**Matching a target ionisation energy among films with (11-20) faces**

Which of 15 films with (11-20) faces has an ionisation energy of 6.890 eV, within 0.060 eV? The ionisation energy is calculated with HSE06 in VASP, one candidate at a time. Before these calculations, the crystal structures were relaxed with PBE.

Here is the band gap for each candidate, taken from earlier calculations.

```
candidate,crystal structure,film,band gap (eV)
Al4GaP5(11-20),R3m,3.9 Å,3.0
Cd2SeS(11-20),P3m1,4.3 Å,3.2
GaIn2SbAs2(11-20),P3m1,8.8 Å,1.4
In6BiSb3P2(11-20),–,"7 Å, P at the surface",0.8
Si3Sn(11-20),P3m1,"4.1 Å, H-capped",3.4
Pb2SeS(11-20),R-3m,4.3 Å,2.3
AlIn2P3(11-20),P3m1,8.2 Å,2.1
AlAs(11-20),wurtzite,6.1 Å,1.7
AlIn2As3(11-20),P3m1,6.4 Å,1.1
MgCdTe2(11-20),R3m,9.3 Å,2.6
GaIn2As3(11-20),P3m1,8.6 Å,1.5
NaAgBrCl(11-20),R3m,8.3 Å,3.8
Mg2SeS(11-20),P3m1,10.3 Å,3.9
TiHgN2(11-20),P3m1,6.9 Å,2.4
Li2Ga2TeSe3(11-20),–,"8 Å, Te at the surface",2.1
```

The choice is guided by a trend seen earlier for films with (11-20) faces: those with a larger band gap tend to have a higher ionisation energy.

We start with AlIn2As3(11-20). Its ionisation energy comes out at 5.505 eV.

Below target. Next is Cd2SeS(11-20), chosen for its larger band gap (3.2 eV), and it gives 6.633 eV.

Joining the last two results with a straight line suggests a band gap near 3.7 eV. Among those left, NaAgBrCl(11-20) is nearest with 3.8 eV. It comes out at 6.671 eV.

Since the value falls short, we turn to Mg2SeS(11-20), with a larger band gap of 3.9 eV. The result is 6.894 eV.

This is the crystal we were looking for, found after four runs.